### Adjusting biaxial strain in the (0001) plane to reach a specified density in Zn4S3O (P3m1)

For Zn4S3O (P3m1), the biaxial strain in the (0001) plane is varied until the density comes to 4.24 g/cm³, within 0.01 g/cm³. The calculations use PBE+D3(BJ) in SIESTA. The choice of setting is restricted to -2, -1, 0, +1 and +2 %.

Starting at 0 % gives 4.35 g/cm³. Because stretching a crystal usually lowers its density, a value that is too high calls for a move toward +1 %. That run gives 4.29 g/cm³. The last two results, joined by a straight line, reach the target at about +1.8 %. At +2 %, the nearest available setting, the result is 4.24 g/cm³. This matches the target within tolerance. Three runs in total.

The table lists every run above in the order of execution.

```
strain (%)  density (g/cm³)
0                      4.35
1                      4.29
2                      4.24
```